Which of 8 films that contain calcium has an ionisation energy of 5.035 eV, within 0.200 eV? To answer this, candidates are calculated one after another using PBE+D3(BJ) in VASP. Each structure had already been relaxed with PBE, and these calculations were performed on the resulting geometries.

The band gap of each candidate is known from earlier calculations and is listed below.

```
candidate,crystal structure,film,band gap (eV)
CaF2(010),Pnma,7.3 Å,6.6
BaCaF4(11-20),R-3m,8.4 Å,5.5
SrCaGe(001),Pnma,18.4 Å,0.1
Ca2Zn3SnSb4(10-11),–,"14 Å, Sn at the surface",0.4
SrCa2F6(110),Immm,13.0 Å,6.5
CaAl2SiPb(11-20),P3m1,8.7 Å,0.2
CaO(110),rock salt,8.6 Å,2.0
Ca4LiGaAs4(010),Cm,4.2 Å,1.0
```

For films that contain calcium, previous results indicate that the ionisation energy is mostly higher where the band gap is larger, and the search makes use of this. The search starts with SrCa2F6(110), which gives 7.848 eV. Since the result is above the target, CaO(110) is chosen next for its smaller band gap of 2.0 eV. Its result is 3.521 eV. With the value below the target, a candidate with a larger band gap is needed, and BaCaF4(11-20) (5.5 eV) gives 6.449 eV. On the basis of the search rule and the values obtained, the required band gap lies between 2.0 eV and 5.5 eV. None of the candidates not yet calculated has a band gap in this interval, and the search therefore stops here. The nearest value obtained was 6.449 eV, for BaCaF4(11-20).